This search looks for the biaxial strain in the (001) plane that brings the volume per atom of Ta3N5 (Cmcm) to 12.49 Å³, to within 0.03 Å³, using PBE in VASP 6.6.1. Runs are available at -3.6, -2.4, -1.2 and 0 % and at no other settings.

At 0 %, the opening run comes out at 13.02 Å³. It is known that stretching a crystal usually gives it more volume. Since the value found so far is too high, the search shifts accordingly to −1.2 %, where the result is 12.83 Å³. Fitting a straight line to the last two points puts the target near −3.3 %. At −3.6 %, the nearest setting available, the result is 12.49 Å³. This is within the tolerance of the target value, so no further runs are needed.

Here is the full set of runs, in the order in which they were performed.

| strain (%) | volume per atom (Å³) |
|---|---|
| 0 | 13.02 |
| −1.2 | 12.83 |
| −3.6 | 12.49 |